We look among 11 point defects in crystals that contain oxygen for one whose change in volume per atom is 2.355 %, to within 0.200 %. Each candidate is calculated separately with HSE06 in the unnamed code.

Here is the distance to the site's neighbours of each candidate, known from earlier calculations:

```
candidate   crystal structure                      defect  mean distance to neighbours (Å)
LuVO4                I4_1/amd                     4.17% P                           2.1046
Si2N2O                 Cmc2_1  Sn-doped, cell of 40 atoms                           1.9647
SrSnO3                   Imma  Ge-doped, cell of 30 atoms                           1.9297
CaGe2O5                  Pbam  Ga-doped, cell of 32 atoms                           1.9135
Ba3V2O8                  R-3m                     3.12% P                           2.2291
Sr2TaAlO6               Fm-3m                     8.33% S                           2.4063
TaBiO4                    P-1   P-doped, cell of 24 atoms                           2.5313
KZn2BBr2O3                R32   S-doped, cell of 36 atoms                           1.8572
BaRuO3                   R-3m   F-doped, cell of 30 atoms                           2.1694
In2Ge2O7                 C2/m  Bi-doped, cell of 33 atoms                           2.0655
Nb4O5                P4_2/nmc   W-doped, cell of 36 atoms                           2.1108
```

The choice is guided by earlier results for point defects in crystals that contain oxygen, in which a larger distance to the site's neighbours mostly meant a larger change in volume per atom.

The first crystal calculated is Ga-doped CaGe2O5. Result: 1.344 %. The result is below the target, so we move to a larger distance to the site's neighbours. Sn-doped Si2N2O has 1.9647 Å and gives 2.540 %. So this is the crystal we were looking for.